Finding the biaxial strain in the (001) plane that gives Cs2YAgCl6 (Fm-3m) the wanted strain normal to the plane

Question for this entry: at which biaxial strain in the (001) plane does the strain normal to the plane of Cs2YAgCl6 (Fm-3m) come to -1.106 % (within 0.200 %)? I answer it with PBEsol runs in VASP. For this, I am restricted to runs at -2, -1, +1 and +2 %.

Starting at -1 %, I get 1.010 %. Result is too high. From physics, a crystal that is stretched in a plane usually gets thinner across it. Next I ran +1 %, and it gave -0.972 %. That matches -1.106 % within tolerance. Done.